## Setting the density of HfSiO4 (P-6m2) by adjusting the biaxial strain in the (0001) plane

The aim is to find the biaxial strain in the (0001) plane at which the density of HfSiO4 (P-6m2) equals 3.38 g/cm³ to within 0.01 g/cm³. I use PBEsol calculations carried out with SIESTA. Only the settings -4.5, -3, -1.5 and 0 % could be computed, so the answer has to be chosen from among them.

I begin at −3 %, where I find 3.33 g/cm³. At this point my result was too low. It is known that stretching a crystal usually lowers its density, so the next setting I chose was −4.5 %, and it yielded 3.38 g/cm³. This matches the target of 3.38 g/cm³ within the tolerance, so I stopped the search after two runs.